An ionisation energy of 5.195 eV, to within 0.090 eV, is wanted from among 14 films with (110) faces. The ionisation energy is worked out in VASP 6.6.1 with PBE, one crystal at a time. Earlier calculations give the band gap of each candidate, as listed below.

| candidate | crystal structure | film | band gap (eV) |
|---|---|---|---|
| GdO(110) | zinc blende | 7.6 Å | 0.243 |
| Cs2PtBr6(110) | – | 8 Å, Br at the surface | 1.667 |
| RbNaTiF6(110) | F-43m | 12.0 Å | 4.249 |
| In3As2P(110) | – | 13 Å, P at the surface | 0.491 |
| ZnBeO2(110) | I-42d | 6.1 Å | 2.605 |
| Tl2AsP(110) | – | 9 Å, P at the surface | 0.340 |
| ZnO(110) | zinc blende | 8.2 Å | 1.234 |
| InAgSe2(110) | I-42d | 6.6 Å | 1.320 |
| AlInSbAs(110) | P222_1 | 8.8 Å | 1.076 |
| SnC(110) | zinc blende | 7.2 Å, H-capped | 2.030 |
| CdSe(110) | zinc blende | 6.6 Å | 1.452 |
| Cs2ScInF6(110) | Fm-3m | 13.4 Å | 3.682 |
| MgZnTe2(110) | Pmc2_1 | 11.6 Å | 1.956 |
| LiCuH2(110) | I-42d | 9.0 Å | 1.647 |

For films with (110) faces, earlier results link a larger band gap with a higher ionisation energy in most cases. That trend steers the choice of candidate.

The first candidate is ZnBeO2(110), with an ionisation energy of 6.214 eV. Above the target, so the search moves to a smaller band gap. LiCuH2(110), with 1.647 eV, gives 4.223 eV. On a linear estimate the target needs a band gap of about 2.115 eV. Among the remaining candidates, SnC(110) is closest at 2.030 eV. Its result is 4.608 eV. The search stops here without a result. The target was 5.195 eV. Going by the rule and the values gathered, the band gap should lie between 2.030 eV and 2.605 eV, yet no candidate still to be tried falls within those bounds. SnC(110) came closest, at 4.608 eV.